## Tuning the transverse strain of GaCo (CsCl type) by strain along [111] under uniaxial stress

The target was a transverse strain of -0.22 % for GaCo (CsCl type), with a tolerance of 0.04 %, and the setting to find was the strain along [111] under uniaxial stress. All runs used PBE in VASP 6.6.1. The calculations could only be run at -1.6, -0.8, +0.8 and +1.6 %.

The first run, at -0.8 %, gave 0.20 %.

The result so far was too high, and a crystal that is stretched in one direction usually shrinks across it. That pointed to +1.6 % as the next setting, which gave -0.40 %.

A linear estimate from the previous two points gave about +0.88 %. I ran the nearest available setting, +0.8 %, which gave -0.20 %.

The result was within the tolerance, which ended the search after three runs.